This section describes how I searched for the biaxial strain in the (100) plane at which the band gap of Ga2AsP (P-4m2) equals 0.660 eV within 0.010 eV, with calculations at the PBE level in GPAW 26.7.0. Only -0.5, 0, +0.5 and +1 % can be used as settings.

Starting at +1 %, I obtain 0.561 eV. The value from the first run, taken at an end of the range, was too low. The settings left to try all lie on the same side of it. Of these, 0 % is next, with a result of 0.748 eV. Drawing a straight line through the two most recent results puts the target at roughly +0.47 %. The nearest setting I can use is +0.5 %. It gives 0.655 eV. That is close enough to the target of 0.660 eV, and no further runs were needed.